At which pressure does the lattice parameter b of PdPtGe2 (Pmn2_1) reach 5.7573 Å, within 0.0030 Å? Calculations with PET-OMat-S in UPET 0.3.1 answer this. The accessible settings are limited to 0, 2.5, 5 and 7.5 GPa.

Starting at 0 GPa gives 5.7733 Å. The value so far is too high. Since pressure usually shortens the lattice parameters, the next setting is 5 GPa, which gives 5.7388 Å. By a straight line through the last two results, the target lies at about 2.3 GPa. Run at the nearest setting, 2.5 GPa: 5.7568 Å. The target 5.7573 Å is met within the tolerance, which ends the search after three runs.

The runs above are tabulated in the order made.

| pressure (GPa) | b (Å) |
|---|---|
| 0 | 5.7733 |
| 5 | 5.7388 |
| 2.5 | 5.7568 |